I looked for the share of P replaced by Se that brings the lattice parameter a of Mg3P2 (Pn-3m) to 5.994 Å, within 0.003 Å, using r2SCAN in VASP 6.6.1. We can only run at 0, 6.25, 12.5 and 25 %, which means the closest match among those is the best we can report.

At 12.5 %, the first calculation comes out at 6.010 Å. That's too high, and from one run there's no telling which way to go, so the second run is at 0 %. It gives 5.982 Å. Drawing a straight line through the last two results puts the target at roughly 5.4 %. The closest available setting, 6.25 %, gives 5.994 Å. That sits within the tolerance of the target, so no further runs are needed. Total: three runs.